Finding the biaxial strain in the (001) plane at which ZrTiO4 (Cm) reaches a given effective hole mass

The task is to determine at which biaxial strain in the (001) plane the effective hole mass of ZrTiO4 (Cm) comes to 1.49 mₑ within 0.01 mₑ. Each run is a PBEsol calculation in VASP 6.6.1. In this exercise the calculations can be carried out only at the settings 0, +1, +2 and +3 %, so the answer must be chosen from among these values.

At +2 %, the starting point, the result is 1.54 mₑ.

Because the value is too high and one point fixes no direction, we take a second point at 0 %, where we find 1.68 mₑ.

A linear estimate from the last two points puts the target at roughly +2.7 %, so the next run is at +3 %, the nearest setting we can use. It yields 1.49 mₑ.

That is close enough to 1.49 mₑ to meet the tolerance, and the search is therefore finished.